Adjustment of biaxial strain in the (0001) plane to set the mean nearest-neighbour distance of Ni3Pt (R-3m)

The mean nearest-neighbour distance of Ni3Pt (R-3m) was to be brought to 2.4598 Å, within 0.0006 Å, by choice of the biaxial strain in the (0001) plane. The runs used PBEsol in SIESTA 5.4.2. Runs were possible only at the following settings: -2.25, -1.5, -0.75 and 0 %.

The first run, at 0 %, gave 2.4719 Å. The next setting, -0.75 %, was chosen on the side indicated by the fact that stretching a crystal usually moves its atoms apart, as the value so far was too high. It gave 2.4678 Å. A linear estimate from the last two runs put the target at about -2.21 %. The run was made at -2.25 %, the nearest available, and gave 2.4594 Å. The value lay within the tolerance, which ended the search.

All runs described above are listed below in the order in which they were made.

```
strain (%)  mean nearest-neighbour distance (Å)
0                                        2.4719
-0.75                                    2.4678
-2.25                                    2.4594
```